Aim: find which of 11 crystals that contain nitrogen has a Sommerfeld coefficient of 3.7 mJ/(K²·mol of atoms), within 0.1 mJ/(K²·mol of atoms). The Sommerfeld coefficient is calculated with PBEsol+DMFT in w2dynamics 1.1.5 on the bands of Quantum ESPRESSO 7.5, one candidate at a time. Before these calculations, the structures had been relaxed with PBEsol. The DMFT results are for the paramagnetic state at 600 K. Earlier calculations give the maximum instantaneous d-shell moment of each candidate. The table lists them.

```
candidate,structure,max. instantaneous moment of a d shell (μB)
CoCN2,P6_3/mmc,1.3
Ta3V2N5,P-6m2,1.7
Fe3N,P-6m2,2.2
ZrWMoN3,Imm2,1.7
NbAlN2,P3m1,1.6
V3N,P-6m2,2.0
TaNbVN3,Amm2,1.7
Ta3NbN2,P3m1,1.7
Mn8N,Fm-3m,2.5
Nb3VCN3,P3m1,1.7
VW3CN3,P3m1,1.7
```

The choice uses a trend seen before in crystals that contain nitrogen. Crystals of this kind with a larger maximum instantaneous d-shell moment mostly have a larger Sommerfeld coefficient. Start with TaNbVN3. The run gives 0.2 mJ/(K²·mol of atoms). The last result is too low, so the search moves to a larger maximum instantaneous d-shell moment. Fe3N (2.2 μB) gives 7.7 mJ/(K²·mol of atoms). A straight line through the last two results puts the target at a maximum instantaneous d-shell moment of about 1.9 μB. Of the candidates left, V3N comes nearest with 2.0 μB, and it gives 3.6 mJ/(K²·mol of atoms). It matches 3.7 mJ/(K²·mol of atoms) within the tolerance. The search ends with this crystal.